Searching crystals that contain niobium for a crystal of given density of states near the Fermi level

Among 12 crystals that contain niobium, find one with a density of states near the Fermi level of 0.528 states/eV per atom (tolerance 0.030 states/eV per atom). Calculations: PBEsol in VASP, one candidate per run. The mean nearest-neighbour distance of every candidate is already known from previous calculations:

| candidate | structure | mean nearest-neighbour distance (Å) |
|---|---|---|
| ScNbGa2 | P4/mmm | 2.85 |
| ZrNbWC3 | P3m1 | 2.22 |
| Hf2NbC3 | I4/mmm | 2.25 |
| Nb2CoSi2 | Immm | 2.40 |
| Hf2TiNbN4 | Pmmm | 2.18 |
| Nb2MoCN2 | P-6m2 | 2.19 |
| LiNb | CsCl type | 2.68 |
| NbP | Cmcm | 2.48 |
| NbGe2B | R3m | 2.37 |
| NbOs2 | cubic Laves | 2.70 |
| TiNb4Ru5 | P4/mmm | 2.69 |
| LaNbSe4 | P-4m2 | 2.75 |

Earlier results for crystals that contain niobium show that a larger mean nearest-neighbour distance mostly goes with a higher density of states near the Fermi level, which guides the choice here. I started with ZrNbWC3. Its density of states near the Fermi level comes out as 0.357 states/eV per atom. Fell short. Next, NbGe2B, whose mean nearest-neighbour distance is larger at 2.37 Å, gives 0.327 states/eV per atom. The result of NbGe2B moved away from the target, so the mean nearest-neighbour distance is only part of the picture. As the value fell short of the target, LiNb, whose mean nearest-neighbour distance is larger at 2.68 Å, was calculated next and gave 0.639 states/eV per atom. Since the value is too high, the next candidate is NbP, whose mean nearest-neighbour distance is smaller (2.48 Å). Result: 0.547 states/eV per atom. That is the one, so no further candidates need to be checked.